The question was which of 13 crystals that contain arsenic came to a minimum direct gap of 2.822 eV, within 0.100 eV. Candidates were calculated one after the other with PBE+D3(BJ) in VASP 6.6.1.

The table below records the mean nearest-neighbour distance of the candidates, taken from earlier calculations.

| candidate | structure | mean nearest-neighbour distance (Å) |
|---|---|---|
| InBAsN | P-6m2 | 2.013 |
| AsPSe3 | C2/m | 2.467 |
| Zn2AsBr | P2 | 2.418 |
| LiAsO2 | P4mm | 1.923 |
| Ti2AsPCl2 | Pm | 2.448 |
| GaAs | wurtzite | 2.457 |
| GaAsP2 | Cm | 2.359 |
| As2S3 | C2/m | 2.382 |
| TaAsF8 | Cmmm | 1.905 |
| SbAsF6 | Pm | 1.888 |
| Sb3AsTe3Se3 | R3m | 2.886 |
| Hg3AsSe4I | P6_3mc | 2.598 |
| AsPTe2Se | R3m | 2.743 |

The next candidate was chosen using earlier results for crystals that contain arsenic, in which a larger mean nearest-neighbour distance mostly came with a smaller minimum direct gap.

1. Run 1 was on LiAsO2. The minimum direct gap came to 1.560 eV.
2. Since the value was too low, the next candidate needed a smaller mean nearest-neighbour distance. SbAsF6, at 1.888 Å, was run and gave 4.976 eV.
3. To bring the value down toward the target, a larger mean nearest-neighbour distance was tried: TaAsF8, at 1.905 Å, which gave 2.788 eV.

The value fell within the tolerance, so the search ended with this crystal.